### Identification of a crystal with a prescribed Fermi velocity among crystals of space group P-6m2

Among 10 crystals of space group P-6m2, a crystal with a Fermi velocity of 7.920 ×10⁵ m/s within 0.100 ×10⁵ m/s is sought. The candidates are calculated one after another with r2SCAN in VASP 6.6.1. The calculations were carried out on structures that had already been relaxed with PBEsol.

Each candidate's mean atomic mass, already known, is given in the table below.

| candidate | mean atomic mass (u) |
|---|---|
| NbVCN | 42.5 |
| TiVC2 | 30.7 |
| NbMoN2 | 54.2 |
| CoCu2Ag | 73.5 |
| Mn2SbAs | 76.6 |
| Mn2AsP | 53.9 |
| NbCrN2 | 43.2 |
| ZnCoO2 | 39.1 |
| MnFe3 | 55.6 |
| AgAu2Sn | 155.1 |

Earlier results for crystals of space group P-6m2 show that those with a higher mean atomic mass mostly have a higher Fermi velocity. This trend was used to guide the choice of candidates.

1. The first candidate is ZnCoO2, for which a Fermi velocity of 1.437 ×10⁵ m/s is obtained.
2. To raise the result, a crystal with a higher mean atomic mass is selected: AgAu2Sn (155.1 u). Its calculation yields 7.986 ×10⁵ m/s.

This crystal meets the target within the tolerance and is thus the one being looked for.